We want a crystal with a formation energy of -0.5991 eV/atom, to within 0.0600 eV/atom, from a list of 9 crystals that contain calcium. The calculations, with BLYP in SIESTA 5.4.2, go one candidate at a time.

The starting point is the volume per atom of each candidate, which earlier calculations have already supplied:

```
candidate,structure,volume per atom (Å³)
Ca2Mg2CdCuS6,P31m,23.42
Ca2TaBiO6,P4/mmm,15.83
SrCaTiSnO6,Pmmm,13.35
CaZrBi2,R-3m,32.07
CaMgCuS3,P-62m,22.36
Ca2NbBiO6,P4/mmm,15.89
Ca2NbSbO6,P4/mmm,14.92
CaHf2PbO6,Pmm2,14.82
Ca2LaNbO6,P4/mmm,16.65
```

Earlier results for crystals that contain calcium show that those with a larger volume per atom mostly have a higher formation energy as well. This trend guides the choice among the candidates.

Starting with Ca2Mg2CdCuS6, we find a formation energy of -1.3002 eV/atom.

Since the value falls short, the search moves to CaZrBi2, whose volume per atom of 32.07 Å³ is larger. It gives -0.6174 eV/atom.

The target of -0.5991 eV/atom has now been reached closely enough, and this crystal ends the search after two runs.